# Searching crystals that contain sulfur for a specified effective electron mass

The task is to find which of 12 crystals that contain sulfur has an effective electron mass of 0.123 mₑ, within 0.030 mₑ. The effective electron mass is calculated for one candidate at a time with PBE in the unnamed plane-wave code.

The table below lists the band gap of each candidate, taken from earlier calculations.

```
candidate     structure  band gap (eV)
Pb2SO5             C2/m            3.2
GaCd2CuS4         I-42m            0.5
PbSO4            Pmn2_1            4.1
ZrS2             Pca2_1            1.0
K4GeCS6           P-62m            1.6
MgZn4HgSe2S4         Cm            1.0
Sc2HgS4           P-42m            1.4
LuCuSeS          I4_1md            0.9
ZnS                P3m1            2.0
CdSn4Te2S3          R3m            0.3
SiSn3Se7S            P1            1.5
Na4SiGeSO5           Cm            2.8
```

Earlier results for crystals that contain sulfur show that those with a larger band gap mostly have a larger effective electron mass. This guides the choice of candidates.

The first calculation, for Sc2HgS4, gives 0.282 mₑ. Since the value exceeds the target, the search moves to a smaller band gap and takes LuCuSeS (0.9 eV). Its result is 0.203 mₑ. A linear estimate from the last two results puts the target near a band gap of 0.4 eV. The nearest remaining candidate is GaCd2CuS4 (0.5 eV), which yields 0.101 mₑ. This lies within the tolerance, which identifies this crystal as the one sought.